**Target density of TiSi2 (Fddd) and the strain along [001] under uniaxial stress that yields it**

We search for the strain along [001] under uniaxial stress at which the density of TiSi2 (Fddd) reaches 3.979 g/cm³ within 0.004 g/cm³, using PBE calculations in VASP. The available settings are limited to 0, +1, +2 and +3 %.

The search begins at 0 %, which gives 4.065 g/cm³. So far the result is too high. From physics, stretching a crystal usually lowers its density. This points to +2 %, and the run gives 4.007 g/cm³. From a straight line through the two most recent runs, the target lies at roughly +3.0 %. At +3 %, the closest available setting, we find 3.980 g/cm³. The result meets the target of 3.979 g/cm³ within the tolerance, so the search stops after three runs.